At which biaxial strain in the (11-20) plane does the band gap of CsGeI3 (R3m) come to 0.680 eV, within 0.006 eV? We answer this with calculations using PBEsol in the unnamed code. Calculations were possible only at -1, -0.5, 0, +0.5 and +1 %.

The first run, at +0.5 %, gives 0.740 eV.

That is too high, and one run does not tell us which way to go, so a second run follows at 0 %. It gives 0.714 eV.

A straight line through the last two runs reaches the target at about -0.65 %. The nearest available setting is -0.5 %, which gives 0.680 eV.

That is close enough to the target of 0.680 eV, and the search stops after three runs.